The aim is to identify which of 13 point defects in crystals that contain oxygen has a change in volume per atom of 17.5 %, within 0.2 %. The change in volume per atom is calculated for one candidate at a time with r2SCAN in VASP.

Earlier calculations provide the distance to the site's neighbours for every candidate, as shown below.

\begin{tabular}{lrrr}
\hline
candidate & crystal structure & defect & mean distance to neighbours (Å) \\
\hline
K2NbBiO6 & Fm-3m & W-doped, cell of 40 atoms & 1.96 \\
Zr3HfO8 & Pmm2 & Ti-doped, cell of 24 atoms & 1.88 \\
Al2O3 & R-3c & Au-doped, cell of 40 atoms & 2.13 \\
RhO2 & rutile & 6.25\% F & 2.07 \\
TiZn2O4 & P4\_322 & Zr-doped, cell of 28 atoms & 2.09 \\
BiVO4 & I4\_1/amd & Nb-doped, cell of 36 atoms & 1.84 \\
AgO & P4\_2/mmc & 6.25\% N & 2.08 \\
ReO3 & ReO3 type & Nb-doped, cell of 32 atoms & 1.94 \\
Y2O3 & P-3m1 & 11.1\% As & 2.77 \\
YVO4 & I4\_1/amd & 16.7\% Ta & 1.84 \\
CoPtO2 & R-3m & Se-doped, cell of 28 atoms & 2.02 \\
Na2MgC2O6 & R-3 & Hg-doped, cell of 44 atoms & 2.67 \\
CoCO3 & R-3c & 12.5\% B & 1.38 \\
\hline
\end{tabular}

Among point defects in crystals that contain oxygen, a larger distance to the site's neighbours has mostly been found together with a larger change in volume per atom in earlier results, and the search is guided accordingly.

A first calculation for Nb-doped BiVO4 gave a change in volume per atom of 1.6 %. To bring the value up, the next pick had a larger distance to the site's neighbours. It was Y2O3 with 11.1% As, whose distance to the site's neighbours was 2.77 Å, and the result was 17.6 %. With this result inside the tolerance, the search among the crystals was concluded after two runs.